Aim: among 13 crystals of three elements, find one with an effective hole mass of 1.6 mₑ, within 0.1 mₑ. Candidates are calculated one by one with PBE in VASP.

Band gap of each candidate, from earlier calculations:

```
candidate         band gap (eV)
Al3AsP2 (Pmn2_1)          1.308
K2AgSb (Cmcm)             1.178
Ga3InP4 (Cm)              0.914
CaMg2Bi2 (P-3m1)          0.403
TiSi5C6 (P31m)            1.723
Rb2TeCl6 (Fm-3m)          2.655
CsGeI3 (P4/mbm)           0.634
Ge4TeSe3 (R3m)            0.315
Cs5AgSe3 (P-62m)          0.875
CsLi3S2 (P-3m1)           2.709
Pb2SO5 (C2/m)             3.168
Ga2In3P5 (I-4m2)          0.720
Zn4TeSe3 (P-43m)          0.945
```

Guide for the search: in crystals of three elements, earlier results pair a larger band gap mostly with a larger effective hole mass. First run on Zn4TeSe3: 0.2 mₑ. Since the value is below the target, Rb2TeCl6 follows, with its larger band gap of 2.655 eV. It gives 2.4 mₑ. Linear estimate from the last two results: band gap about 2.033 eV. Closest remaining candidate TiSi5C6 (1.723 eV) gives 1.6 mₑ. That matches the target within tolerance. The search ends with this crystal.